**Search over biaxial strain in the (0001) plane for a target volume per atom in NbN (NiAs type)**

Using the unnamed code with PBEsol, we locate the biaxial strain in the (0001) plane at which NbN (NiAs type) reaches a volume per atom of 10.282 Å³ to within 0.020 Å³. The available settings are limited to -1, 0, +1 and +2 %.

The first run, at 0 %, gives 10.437 Å³. So far the result is too high. From physics, stretching a crystal usually gives it more volume. This points to -1 %, and the run gives 10.286 Å³. This value is within the tolerance, which ends the search.